We determine the pressure at which the density of W (bcc) reaches 19.551 g/cm³ within 0.050 g/cm³, using PBEsol calculations in the unnamed plane-wave code. Within this study, simulations are restricted to 0, 4, 8, 12 and 16 GPa.

A first calculation at 0 GPa returns 19.456 g/cm³. The value so far is too low. Since pressure raises the density, the next run uses 8 GPa and gives 19.925 g/cm³. The results at 0 GPa and 8 GPa bracket the target. At 4 GPa, between them, the value is 19.694 g/cm³. The search ends without a match. Results for 0 GPa and 4 GPa, which are adjacent settings, bracket the target of 19.551 g/cm³, but both fall outside the tolerance. Of the two, 0 GPa comes closest at 19.456 g/cm³. Linear interpolation places the target near 1.6 GPa.

For reference, each run is given below in chronological order.

| pressure (GPa) | density (g/cm³) |
|---|---|
| 0 | 19.456 |
| 8 | 19.925 |
| 4 | 19.694 |